The target is a volume per atom of 30.8 Å³ for InSe (P6_3/mmc), with a tolerance of 0.1 Å³. We vary the biaxial strain in the (0001) plane and compute each setting with MACE-MPA-0+D3(BJ) in MACE. The setup permits runs at -0.8, 0, +0.8 and +1.6 %. No intermediate or further settings enter the calculation.

We begin with a run at −0.8 %. It gives 30.0 Å³. So far the value is too low. We know that stretching a crystal usually gives it more volume. The next run therefore uses 0 % and returns 30.4 Å³. A linear estimate from the last two runs places the target near +0.80 %. We run at +0.8 %, the closest setting available, and obtain 30.7 Å³. This is close enough to the target of 30.8 Å³, and the protocol ends after three runs.